**Finding the pressure that gives Ni3PdSi2Ge2 (Pm) a wanted volume per atom**

Calculations with PBE in SIESTA are used to determine the pressure at which the volume per atom of Ni3PdSi2Ge2 (Pm) comes to 13.398 Å³, within a tolerance of 0.040 Å³. Runs can be made at 0, 2.5, 5, 7.5 and 10 GPa, but not at values in between or beyond these.

Starting at 7.5 GPa, we obtain 13.194 Å³. The result up to this point is too low. It is known that pressure lowers the volume per atom, so the setting has to be shifted accordingly, and with 2.5 GPa the calculation gives 13.582 Å³.

If the last two results are joined by a straight line, the target falls at about 4.9 GPa. The closest setting on offer is 5 GPa, which gives 13.387 Å³. The result is close enough to the target value of 13.398 Å³ to fall within the tolerance, and the search is complete after three runs.

All of the calculations mentioned above appear in the table below, listed in the order in which they were run.

| pressure (GPa) | volume per atom (Å³) |
|---|---|
| 7.5 | 13.194 |
| 2.5 | 13.582 |
| 5 | 13.387 |